**Minimum direct gap screening of crystals of space group Cm against a target value**

Which of 9 crystals of space group Cm has a minimum direct gap of 1.19 eV, within 0.04 eV? To answer this, candidates are calculated one after another using vdW-DF-C09 in SIESTA. Prior to these calculations, all structures had been relaxed using PBE+D3(BJ). The table below lists the known mean atomic mass of each candidate.

| candidate | mean atomic mass (u) |
|---|---|
| HfPt2Se5S | 110.6 |
| Ga3Se2S | 66.5 |
| W2SeS3 | 90.5 |
| ZrHf3Se2S6 | 81.4 |
| WMoSe4 | 99.3 |
| WMo3S8 | 60.7 |
| Bi2Sb2Te3Se3 | 128.1 |
| Mo2SeS3 | 61.2 |
| Sb4Te3S3 | 96.6 |

Earlier results for crystals of space group Cm show that those with a higher mean atomic mass mostly have a smaller minimum direct gap, and this guides the choice of candidates.

1. Starting with ZrHf3Se2S6 gives a minimum direct gap of 0.45 eV.
2. This is too low, so a crystal with a lower mean atomic mass comes next: Mo2SeS3, whose mean atomic mass is 61.2 u. It gives 1.51 eV.
3. A straight line through the two most recent results gives an estimated mean atomic mass of 67.3 u for the target. Ga3Se2S, whose mean atomic mass of 66.5 u is the nearest available, gives 0.98 eV.

No crystal meeting the requirement was identified. The results gathered so far, together with the selection rule, indicate a mean atomic mass in the range 61.2 u to 66.5 u. There is no untried candidate in that range. Of the crystals examined, Ga3Se2S came nearest, at 0.98 eV.